The question now is at which biaxial strain in the (001) plane the band gap of HfTiO4 (Pc) reaches 2.86 eV, to within 0.01 eV. I answer it with PBE calculations in VASP 6.6.1. My calculations are limited to the following settings: -1, -0.5, 0 and +0.5 %.

My first calculation is at 0 %. It gives 2.83 eV.
This falls short of the target. To see which way the value moves, I add a run at +0.5 % and get 2.80 eV.
A linear estimate based on the last two runs points to about -0.50 %. At -0.5 %, the nearest available setting, the result is 2.86 eV.
That meets the target 2.86 eV within the tolerance, and I stop.

I collect every run from the steps above in the following table, in the order in which they were made.

```
strain (%)	band gap (eV)
0	2.83
0.5	2.80
-0.5	2.86
```